### Search among crystals that contain gallium for a specified effective electron mass

To find which of 12 crystals that contain gallium has an effective electron mass of 0.050 mₑ within 0.009 mₑ, calculations with r2SCAN in the unnamed plane-wave code were carried out candidate by candidate. The structures used had been relaxed beforehand with PBE. The band gap of each candidate, as known from earlier calculations, is listed in the following table.

| candidate | band gap (eV) |
|---|---|
| AlGa2InO6 (Cm) | 2.8 |
| Al2Ga2InAs2P3 (Cm) | 1.6 |
| AlGa2In3N6 (Cm) | 0.9 |
| Ga2CdTe4 (I-4) | 1.5 |
| Zn4GaInO7 (P6_3/mmc) | 1.4 |
| Al2Ga3InN6 (P-4m2) | 1.7 |
| Al2Ga3SbAs4 (Imm2) | 0.8 |
| Al5Ga4In3As12 (P1) | 1.0 |
| Al2Ga2InSb5 (R3m) | 0.3 |
| Ga2In3As2P3 (Cm) | 0.6 |
| GdGa3O6 (R3) | 3.1 |
| GaInO3 (R-3) | 2.1 |

For crystals that contain gallium, earlier results indicate that the effective electron mass is mostly larger where the band gap is larger. This was taken into account when the candidates were chosen. For Zn4GaInO7, the first candidate, the calculation gave 0.202 mₑ. As the value exceeded the target, Ga2In3As2P3, whose band gap is smaller at 0.6 eV, was calculated next and gave 0.050 mₑ. The search was accordingly concluded, this crystal being the one that was looked for.